The target is a distance to the site's neighbours of 2.8748 Å for NbAl3 (I4/mmm), with a tolerance of 0.0007 Å. The setting varied is share of Al replaced by In. Each run is an HSE06 calculation in the unnamed plane-wave code. Only 0, 2.08, 3.7 and 6.67 % can be used as settings.

First run: 2.8193 Å at 0 %. The first run sat at the edge of the available settings. It came out too low. Settings on only one side are left to try. The run with 2.08 % gives 2.8734 Å. The direction was right, the distance too short. A run at 3.7 % gives 2.8752 Å. This is within the tolerance of the target. The search ends. Interpolation between the runs puts an exact value of 2.8748 Å at about 3.34 %.